## Finding a crystal with a given band gap among crystals of three elements

This study searches among 11 crystals of three elements for one with a band gap of 1.3 eV, to within 0.2 eV, calculating candidates one by one with r2SCAN+rVV10 in the unnamed plane-wave code. The table below gives the formation energy of each candidate, taken from earlier calculations.

```
candidate          formation energy (eV/atom)
TiSi5C6 (P3m1)                          −0.31
CoNi3Si4 (R3)                           −0.44
CrMo3O12 (Pm)                           −1.94
La2Si2O7 (Fd-3m)                        −3.15
CoNi2Si6 (Immm)                         −0.43
GaNi5P (P4/mmm)                         −0.46
NiPd2Sn (Heusler)                       −0.32
GaAg6Sn (P-6m2)                          0.02
Mo2Te3S (Cm)                            −0.47
ZrSi3O8 (P3m1)                          −3.03
MnIn2F4 (I4/mmm)                        −2.20
```

The search is guided by a trend seen in earlier results for crystals of three elements, where a higher formation energy mostly comes with a smaller band gap.

We begin with Mo2Te3S, for which the calculation gives 0.7 eV. Since the last result is too low, CrMo3O12 is chosen next for its lower formation energy of −1.94 eV/atom. The calculation gives 1.4 eV. This crystal meets the requirement, and the search is complete after two runs.